I want to know at which biaxial strain in the (001) plane the Fermi velocity of Ga2PN (P4/mmm) reaches 5.51 ×10⁵ m/s, within 0.03 ×10⁵ m/s. I answer this with rev-vdW-DF2 calculations in VASP. The available runs cover -2.4, -1.2, 0, +1.2 and +2.4 % and nothing in between.

My first calculation is at -1.2 %. It gives 5.41 ×10⁵ m/s. The value is too low. With a single run I cannot tell the direction, so I make a second run at +1.2 %, which gives 5.12 ×10⁵ m/s. Drawing a straight line through the last two results puts the target at about -2.0 %. At -2.4 %, the nearest setting I can use, the result is 5.53 ×10⁵ m/s. That is within the tolerance, so I ended the search here after three runs.